To find a crystal with a density of 8.0 g/cm³, within 0.3 g/cm³, among 12 crystals of space group Pm, the candidates are calculated successively with PBE in SIESTA.

The following table lists the candidates together with their known mean atomic mass.

| candidate | mean atomic mass (u) |
|---|---|
| CdCu3O4 | 45.9 |
| Al2Ga2Sb3As | 79.2 |
| PdPt3Si2Ge2 | 111.6 |
| Zn2SnPb | 114.2 |
| Sc6AlInN8 | 32.7 |
| Ni3PdSi4 | 49.4 |
| Ni2PdRuGe4 | 76.9 |
| ScGa2InN4 | 44.4 |
| Pd2Ru2Si3Ge | 71.5 |
| Nb2Mo2Se3S3 | 71.1 |
| Li6AsPO8 | 17.2 |
| VPt7Si5Ge3 | 110.9 |

Among crystals of space group Pm, a higher mean atomic mass has in earlier results mostly gone together with a higher density. The search draws on this tendency. ScGa2InN4 is calculated first and gives 5.4 g/cm³. Being too low, this value points to a crystal with a higher mean atomic mass. Ni2PdRuGe4, with 76.9 u, is calculated next and gives 8.5 g/cm³. Drawing a straight line through the two most recent results, the target corresponds to a mean atomic mass of approximately 71.7 u. The closest remaining candidate is Pd2Ru2Si3Ge, at 71.5 u, which gives 8.1 g/cm³. Accordingly, this is the crystal that was looked for, and no further candidates need be examined.